### Finding the biaxial strain in the (001) plane at which AlGa2As3 (I-4m2) reaches a given strain normal to the plane

The task is to determine at which biaxial strain in the (001) plane the strain normal to the plane of AlGa2As3 (I-4m2) comes to 2.79 % within 0.30 %. Each run is a GFN1-xTB calculation in tblite. The setting cannot be varied freely here, because results can be obtained at -2.4, -1.2, +1.2 and +2.4 % and at no other values.

Starting at +1.2 %, we find -1.32 %. At this stage the value is too low. It is known that a crystal that is stretched in a plane usually gets thinner across it, and so the setting -2.4 % should bring the value closer to the target. The run gives 2.59 %. Since this is close enough to the target of 2.79 %, no further runs are needed.